We seek the share of In replaced by Ga at which In2AsP (P-4m2) has a lattice parameter a of 4.07 Å (tolerance 0.02 Å). The lattice parameter a is calculated with r2SCAN, using the unnamed code. We may carry out runs at 0, 25, 50, 75 and 100 % and at no intermediate or additional settings.

Starting at 75 %, the calculation gives 4.01 Å. Too low, but the direction cannot be judged from one point. A second run at 50 % gives 4.10 Å. So no available setting reaches 4.07 Å within the tolerance: 50 % and 75 % are neighbours whose results lie on either side of it. We settle on 50 %, the closer of the two, with 4.10 Å. By linear interpolation the target corresponds to about 58 %.